Using VASP with AM05, we search for the strain along [100] under uniaxial stress giving Ba2HfTiO6 (P4/mmm) a mean nearest-neighbour distance of 2.170 Å, within 0.001 Å. We can run at -3.6, -2.4, -1.2 and 0 % only.

At −3.6 %, the first result is 2.151 Å. The value so far is too low. Since stretching a crystal usually moves its atoms apart, the next run uses −2.4 %, which gives 2.161 Å. From a straight line through the two latest results, the target should lie near −1.3 %. The closest setting, −1.2 %, gives 2.170 Å. That is close enough to the target of 2.170 Å, and the search stops here.